To find the biaxial strain in the (0001) plane at which GeBi3SbS7 (P3m1) has a volume per atom of 24.00 Å³ (within 0.05 Å³), I ran a series of rev-vdW-DF2 calculations with VASP 6.6.1. We can run the calculation at -3, -2, -1 and 0 % and at no other setting.

The search begins at 0 %, which gives 24.66 Å³.

Because stretching a crystal usually gives it more volume, a result that is too high points toward −2 %. Running that setting gives 24.15 Å³.

A straight line through the last two runs reaches the target at about −2.6 %. The nearest available setting is −3 %, which gives 23.90 Å³.

No available setting hits the target. The neighbouring settings −3 % and −2 % bracket 24.00 Å³, yet both miss it by more than the tolerance, with −3 % coming closest at 23.90 Å³. Interpolating linearly between them puts the target at roughly −2.6 %.